Which of 15 crystals of space group P4/mmm that contain tungsten has a mean nearest-neighbour distance of 2.5625 Å (tolerance 0.0400 Å)? Candidates are evaluated sequentially with PET-OMat-S in UPET.

For guidance, the already known mean atomic mass of the candidates is tabulated below.

```
candidate  mean atomic mass (u)
ReWO6                     58.26
AlCo2W                    82.17
Nb5Cr4W                   85.64
WTeO6                     50.93
Ti2CoW                    84.63
TaW3                     183.12
WMoGe4                    95.05
PtW                      189.46
RhW                      143.38
WSO6                      38.99
CoW                      121.39
TiWN2                     64.93
Rh2WMo                   121.40
NbWC2                     75.19
WSeO6                     44.85
```

Earlier results for crystals of space group P4/mmm that contain tungsten show that a higher mean atomic mass mostly accompanies a larger mean nearest-neighbour distance. This trend guides the choice of candidates.

The search starts with CoW: 2.6410 Å. Since the result is too high, the next candidate has a lower mean atomic mass. WMoGe4, with 95.05 u, gives 2.6939 Å. Contrary to the rule, the result for WMoGe4 is further from the target. Mean atomic mass therefore does not fully control the result. The next candidate, AlCo2W, has a lower mean atomic mass of 82.17 u, chosen because the last result was too high. Its result is 2.5529 Å. With this result, the crystal matching the target of 2.5625 Å is found.